Screening of crystals that contain magnesium for a given effective hole mass

This search aims to identify, among 11 crystals that contain magnesium, one whose effective hole mass equals 0.855 mₑ within 0.070 mₑ. The effective hole mass of each candidate is computed individually with PBEsol in VASP. The following table gives, for each candidate, the minimum direct gap taken from earlier calculations.

| candidate | minimum direct gap (eV) |
|---|---|
| MgGaSe2I (P2/m) | 0.63 |
| MgZnO2 (P-6m2) | 1.92 |
| MgZnPbS3 (P3m1) | 1.54 |
| Mg4SiSnO8 (P3m1) | 2.93 |
| MgSiN2 (I-42d) | 3.56 |
| MgCrO4 (Cmcm) | 2.41 |
| Mg2Zn2CdTe5 (I-4m2) | 1.33 |
| Mg3Ag2Se4 (P-43m) | 0.71 |
| Mg5Se4S (R3m) | 2.53 |
| LaMg2TaN4 (I-4m2) | 0.55 |
| Mg3Te2Se (P-3m1) | 1.45 |

Among crystals that contain magnesium, earlier results indicate that a larger minimum direct gap mostly goes with a larger effective hole mass. The search uses this as a guide. For Mg2Zn2CdTe5, the first candidate, the result is 0.278 mₑ. This is below the target, so a crystal with a larger minimum direct gap is taken next. The choice is MgZnO2, whose minimum direct gap is 1.92 eV, and it gives 1.005 mₑ. A straight line through the last two results puts the target at a minimum direct gap of about 1.80 eV. Of the remaining candidates, MgZnPbS3 comes closest (1.54 eV), and it gives 0.381 mₑ. No remaining candidate has a minimum direct gap in the range indicated by the search, from 1.54 eV to 1.92 eV, and the search is therefore closed. That range follows from the results so far together with the rule applied throughout. Of the crystals computed, MgZnO2 came closest, with 1.005 mₑ.